## Crystals that contain magnesium: screening for a given band gap

This page records a search among 12 crystals that contain magnesium for a band gap of 2.130 eV (tolerance 0.100 eV). Calculations were done one by one with vdW-DF-cx in SIESTA 5.4.2.

The table below gives the mean nearest-neighbour distance of each candidate, taken from earlier calculations.

| candidate | mean nearest-neighbour distance (Å) |
|---|---|
| MgCuO2 (P-6m2) | 2.0240 |
| MgZnSeS (P3m1) | 2.4162 |
| Mg2AsBr (R3m) | 2.5942 |
| MgPbS2 (R3m) | 2.5718 |
| MgS (P6_3mc) | 2.4759 |
| MgIn3 (Cu3Au type) | 3.2637 |
| Mg4SiPb (R3m) | 2.8497 |
| MgBr2 (P6_3/mmc) | 2.6135 |
| Ca3MgF8 (Pm-3m) | 2.2704 |
| LiMgSb (half-Heusler) | 2.7769 |
| MgGeAs2 (Pna2_1) | 2.5051 |
| MgIr2Ge (Heusler) | 2.6518 |

I chose the next candidate using a trend from earlier results for crystals that contain magnesium: where the mean nearest-neighbour distance is larger, the band gap is mostly smaller. First candidate: Mg4SiPb, with 0.000 eV. That is too low, so next is a crystal with a smaller mean nearest-neighbour distance: MgGeAs2, with 2.5051 Å. It gives 0.607 eV. Since the result is below the target, I picked Ca3MgF8, with a smaller mean nearest-neighbour distance of 2.2704 Å. Its result is 6.567 eV. Linear estimate: mean nearest-neighbour distance of about 2.4451 Å. Nearest candidate left: MgZnSeS (2.4162 Å), result 2.076 eV. This crystal fits the target within the tolerance, and I stopped the search after four runs.